We go through 10 crystals of space group Pm that contain tin one at a time, computing the Young's modulus with MACE-MPA-0 in MACE, until one lands within 3 GPa of 76 GPa.

Below, the table gives each candidate with its volume per atom from earlier calculations.

| candidate | volume per atom (Å³) |
|---|---|
| Ni3CuAg2Sn2 | 15.16 |
| Ni2Pd4GeSn2 | 15.95 |
| Si3Sn3N8 | 13.64 |
| CdSnH2O4 | 10.60 |
| CoAg2Sn | 17.43 |
| Cd3Ni2Ag2Sn3 | 20.58 |
| NiCu4AgSn2 | 14.95 |
| CoNiPd2Si2Sn2 | 16.05 |
| TaSi8SnC10 | 11.47 |
| Mn3Ni3Sn2 | 14.25 |

The choice follows a trend from earlier results: in crystals of space group Pm that contain tin, the volume per atom and Young's modulus mostly move in opposite directions, so a larger volume per atom points to a lower Young's modulus. Si3Sn3N8 goes first, with a Young's modulus of 139 GPa. We need a lower value and turn to Ni2Pd4GeSn2, with a larger volume per atom of 15.95 Å³. It returns 77 GPa. This crystal fits 76 GPa, so the search closes after two runs.